This section determines the pressure at which Al4NiRhMo2 (R-3m) attains a lattice parameter a of 4.22 Å, with a tolerance of 0.01 Å. All runs use MACE-MPA-0 in MACE. The settings open to calculation are 0, 4, 8 and 12 GPa.

The search starts at 0 GPa, where the value is 4.28 Å.

The current value is too high. Since pressure usually shortens the lattice parameters, the setting should move accordingly. The next run uses 8 GPa. Its value is 4.22 Å. The result of 4.22 Å at 8 GPa meets the target. In total, two runs were needed.